Tuning the band gap of AlBiS3 (R3c) by pressure

The pressure is sought at which the band gap of AlBiS3 (R3c) comes to 1.10 eV, within 0.01 eV. The band gap is calculated with LDA in GPAW 26.7.0. Restriction: the setting is limited to 0, 0.5, 1 and 1.5 GPa.

Run 1 (0 GPa): 1.19 eV. Since the first run already sat at an end of the range and came out too high, every remaining candidate lies on one side of it. Next: 0.5 GPa. Result: 1.16 eV.

A straight line through the last two runs reaches the target at about 1.50 GPa. The nearest available setting is 1.5 GPa, which gives 1.10 eV. The target is 1.10 eV, and this result is within the tolerance. Total: three runs.